The question is at which uniaxial strain along z the energy above the undeformed crystal of Rh (fcc) reaches 4.4 meV/atom, within 0.9 meV/atom. I answered it with r2SCAN calculations in the unnamed plane-wave code. The settings available are -3, -2.5, -2, -1.5, -1 and −0.5 %. No other values can be run.

The run at −1 % is the starting point, and it yields 1.9 meV/atom. At this point the result is too low. The physics helps here: the energy rises as the crystal is deformed further. So −1.5 % is the sensible next step, and it returns 4.4 meV/atom. The result is within the tolerance around the target, which ends the search after two runs.